Using PBE in GPAW, we search for the share of I replaced by Br at which the electron affinity of GeI2 (single layer) equals 3.345 eV to within 0.020 eV. The geometries entering these calculations come from a prior relaxation with PBEsol. We should keep in mind that runs are possible only at 0, 50, 75 and 100 %.

The first run, at 100 %, gives 3.791 eV. The first run was made at one end of the range of settings, and its value came out too high. Only settings on one side of it are left to try, so we turn next to 50 %, which gives 3.641 eV.

That step moved the right way yet fell short, so the next run is at 0 %, further along, and it yields 3.342 eV. This meets the target of 3.345 eV within the tolerance, which brings the search to an end.